Problem: determine the pressure that gives Te2Se7 (P1) a lattice parameter a of 6.640 Å ± 0.003 Å. Method: PET-OMAD-S, as run in UPET. For this question, the available settings are 0, 0.5, 1 and 2 GPa only.

At 0 GPa, the starting point, the result is 6.661 Å. Result so far: too high. Physical basis for the next step: pressure usually shortens the lattice parameters. Next setting: 0.5 GPa, giving 6.640 Å. This is within the tolerance, so the search ends.